### Determination of the biaxial strain in the (0001) plane at which PtSe2 (CdI2 type) attains a prescribed density

It is asked at which biaxial strain in the (0001) plane the density of PtSe2 (CdI2 type) reaches 9.844 g/cm³, within 0.004 g/cm³. The question is answered by calculations with vdW-DF-cx in VASP. The settings open to calculation are restricted to -3, -2, -1 and 0 %.

A first calculation is made at 0 %, giving 9.760 g/cm³. Because the current result is too low and stretching a crystal usually lowers its density, the search proceeds to −1 %. The value found there is 9.799 g/cm³.

A straight line through the last two runs reaches the target at about −2.2 %. The nearest available setting is −2 %, which gives 9.831 g/cm³. Although the value moved towards the target, it did not reach it. The setting is therefore taken further, to −3 %, which gives 9.847 g/cm³. This is within the tolerance, and the search ends.

A summary of every run described so far is provided below, with the runs listed in the order in which they were made.

```
strain (%)  density (g/cm³)
0                     9.760
−1                    9.799
−2                    9.831
−3                    9.847
```